Tuning the density of InNi3CuAg (P-6m2) by pressure

The target is a density of 9.38 g/cm³ for InNi3CuAg (P-6m2), with a tolerance of 0.03 g/cm³. The pressure is varied between runs, each calculated with PET-OMat-S in UPET. At settings other than 0, 2.5, 5 and 10 GPa, no runs could be done.

At 0 GPa, the first calculation yields 9.23 g/cm³. The current result is too low, and pressure raises the density. This fixes the side on which the next setting is chosen. At 5 GPa the calculation gives 9.56 g/cm³. Drawing a straight line through the two most recent results gives an estimate of about 2.3 GPa. At the nearest available setting, 2.5 GPa, the value is 9.40 g/cm³. With this value the tolerance is met, and the search is complete.